Calculations in VASP with PBEsol are used here. They should find the share of In replaced by Sc at which MgAlInO4 (R3m) reaches a band gap of 3.93 eV, within 0.10 eV. We may pick from 0, 33.3, 66.7 and 100 %. No other setting can be run.

First try: 66.7 %. This gives 3.60 eV. This falls short of the target. A single point cannot show the way. At 0 %, the second run gives 2.57 eV. A straight line through the last two runs reaches the target near 88 %. The closest available setting is 100 %. It gives 4.25 eV. At this point the search stops. Neither 66.7 % nor 100 % is within the tolerance, although 3.93 eV lies between their results. The two are neighbours. Closest is 100 %, with 4.25 eV. Interpolating linearly gives about 84 % for the target.

Here are the runs, in the order in which they were carried out.

| share replaced (%) | band gap (eV) |
|---|---|
| 66.7 | 3.60 |
| 0 | 2.57 |
| 100 | 4.25 |